**Screening of crystals that contain indium for a target formation energy**

The formation energy of 15 crystals that contain indium is computed candidate by candidate at the LDA level in SIESTA 5.4.2 until a value of −2.15 eV/atom within 0.09 eV/atom is obtained.

Values of the volume per atom from earlier calculations are given below for all candidates.

```
candidate     structure  volume per atom (Å³)
InAgS2              R3m                21.001
Y3Sc3InN7           R3m                12.453
InSbTeSe2            Cm                26.593
AlInO3              R3m                10.676
InAgSn             P3m1                22.004
In2AgAu11Sn2     I4/mmm                17.856
Al2In4As3P3          Cm                24.601
Ga3In3WO12           R3                11.122
In3As2P            C222                26.944
ZrInCdNi2          Cmmm                16.130
In2BiSb            P4mm                28.334
AlIn3As4             Pm                26.412
InGeBiTe4         I-4m2                30.660
GaInSb2          P4/mmm                25.267
Y2Sc4AlInN8         P-1                11.634
```

For crystals that contain indium, it is known from earlier results that the formation energy is mostly higher where the volume per atom is larger. This relation is applied when candidates are chosen.

Calculation of the first candidate, AlInO3, gives −2.78 eV/atom.

The result lies below the target, and the next candidate is therefore ZrInCdNi2, whose volume per atom is larger at 16.130 Å³. A value of −0.22 eV/atom is obtained.

Linear estimation based on the last two results indicates a volume per atom of roughly 12.018 Å³. The candidate nearest to this, Y2Sc4AlInN8 at 11.634 Å³, results in −2.04 eV/atom.

From a straight line through the two most recent results, a volume per atom of about 11.362 Å³ is expected to meet the target. Ga3In3WO12 (11.122 Å³) comes closest among those left and gives −2.12 eV/atom.

This result is within the tolerance, so this crystal was identified as the one sought.